We look for the strain along [010] under uniaxial stress at which CoNi5Ir2Si8 (Pm) has a uniaxial stress of 0.924 GPa, within 0.200 GPa. The runs use PBE in VASP 6.6.1. Only the following settings are available for calculation: -2, -1, +1 and +2 %.

The first run, at −2 %, gives −1.456 GPa. The last result is too low, and more stretching needs more tensile stress. Accordingly, −1 % is tried next. It yields −0.646 GPa. From the last two runs, a straight line puts the target near +0.9 %. Taking the closest setting, +1 %, gives 0.808 GPa. The tolerance is met, so no further run is needed.

For reference, the runs are tabulated here in the order in which they were carried out.

```
strain (%)  uniaxial stress (GPa)
−2                         −1.456
−1                         −0.646
1                           0.808
```